For 9 crystals that contain aluminium, the task is to find one whose effective electron mass equals 0.304 mₑ within 0.010 mₑ, by calculating the effective electron mass of single candidates in SIESTA 5.4.2 with PBE+D3. The crystal structures used here had previously been relaxed with PBEsol.

The band gap of each candidate is known from earlier calculations and is listed below.

```
candidate,structure,band gap (eV)
Al5C3N,P6_3/mmc,1.408
AlAs,wurtzite,1.819
AlInCdO4,R3m,1.038
Al3In2As2P3,Cm,1.097
Al2In3As5,Imm2,0.531
AlGa3O6,Cm,2.645
GaAlSb2,P3m1,0.426
AlInHgTe4,I-4,1.175
Al2Ga2InP5,Imm2,1.444
```

In earlier results for crystals that contain aluminium, the band gap and the effective electron mass mostly rise together: a larger band gap goes with a larger effective electron mass. This trend is used in selecting the next candidate.

Al2In3As5 was calculated first and yielded 0.046 mₑ. Being below the target, the result points to a larger band gap. For AlAs (band gap 1.819 eV), the calculation gave 0.302 mₑ. With this result inside the tolerance, the search among the crystals was concluded after two runs.